## Dependence of the minimum direct gap of Al2GaN3 (P3m1) on shear strain between [11-20] and [1-100]

The shear strain between [11-20] and [1-100] required for Al2GaN3 (P3m1) to have a minimum direct gap of 3.00 eV, within a tolerance of 0.01 eV, is found through a series of PBEsol+D3 calculations in GPAW. The calculations start from structures that had already been relaxed with PBEsol. Calculations are available only at the settings 0, +1.5, +3 and +4.5 %.

The opening run is made at 0 % and gives 3.05 eV. The value from the first run, made at the end of the available range, is too high. The search accordingly moves to the settings that remain on one side, beginning with +1.5 %, which gives 2.99 eV. This is within the tolerance, and the search ends after two runs.